## Determination of the biaxial strain in the (001) plane at which ZnCdTeSe (Pmm2) attains a target volume per atom

It was to be determined at which biaxial strain in the (001) plane the volume per atom of ZnCdTeSe (Pmm2) comes to 29.06 Å³ within 0.03 Å³. Calculations were performed with UPET 0.3.1 at the PET-MAD-S 1.6 level. For this search, computations are limited to the settings 0, +1, +2 and +3 %.

The search was started at 0 %. The result was 28.61 Å³. So far the result is too low. It is known that stretching a crystal usually gives it more volume. Accordingly, +2 % is chosen as the next setting, and 29.05 Å³ is obtained. This lies within the tolerance, and the search is ended.